# Search among crystals of the NiAs type for a crystal with a specified longitudinal speed of sound

From 11 crystals of the NiAs type, a crystal with a longitudinal speed of sound of 5.746 km/s, within 0.100 km/s, was sought. Each candidate was calculated individually with PET-OMAD-S in UPET. The table below lists the mean atomic mass, known in advance for each candidate.

| candidate | mean atomic mass (u) |
|---|---|
| AlAg | 67.4 |
| NiSb | 90.2 |
| HgTe | 164.1 |
| VP | 41.0 |
| NbP | 61.9 |
| NiS | 45.4 |
| TaN | 97.5 |
| AlRu | 64.0 |
| InP | 72.9 |
| VN | 32.5 |
| NiTe | 93.1 |

Candidates were selected using the trend found earlier for crystals of the NiAs type: a higher mean atomic mass mostly came with a lower longitudinal speed of sound.

The initial candidate, VP, gave a longitudinal speed of sound of 7.924 km/s.

The result was too high, so a crystal with a higher mean atomic mass was chosen next: InP, with a mean atomic mass of 72.9 u. It gave 4.278 km/s.

A linear estimate from the two most recent results put the target near a mean atomic mass of 60.1 u. The closest remaining candidate was NbP, with 61.9 u, which yielded 6.933 km/s.

A straight line through the last two results placed the target at a mean atomic mass of about 66.8 u. Of the remaining candidates, AlAg came closest (67.4 u) and gave 4.724 km/s.

The next candidate, AlRu, was chosen for its lower mean atomic mass of 64.0 u, because the previous value was too low. It gave 5.692 km/s.

This crystal was therefore the one sought, and the search ended.